The aim is to find the share of Te replaced by Se at which the lattice parameter a of GaTe (single layer) reaches 4.0348 Å, within 0.0200 Å. This is determined by calculations with PET-OMat-S in UPET 0.3.1. Results may be obtained at 0, 33.3, 66.7, 83.3 and 100 %, but not at intermediate or other settings.

The search begins at 100 %, where the result is 3.8108 Å.

The value from the first run was too low, and that run already used an extreme setting. So the search can only go one way. 66.7 % comes next and gives 3.9244 Å.

A straight line through the last two runs reaches the target at about 34 %. The nearest available setting, 33.3 %, gives 4.0338 Å.

As this is within the tolerance of the target value, no further runs were made. The search required three runs.